The question is at which biaxial strain in the (0001) plane the mean nearest-neighbour distance of BaAlSiH (P3m1) reaches 2.177 Å, within 0.001 Å. Calculations with revPBE in GPAW 26.7.0 answer it. Calculations are available only at -1, -0.5, 0, +0.5 and +1 %, so the answer must be chosen from these settings.

Starting at +0.5 % gives 2.172 Å. Because stretching a crystal usually moves its atoms apart, a value that is too low calls for a move to +1 %. That setting gives 2.177 Å. With this result inside the tolerance, the search stops.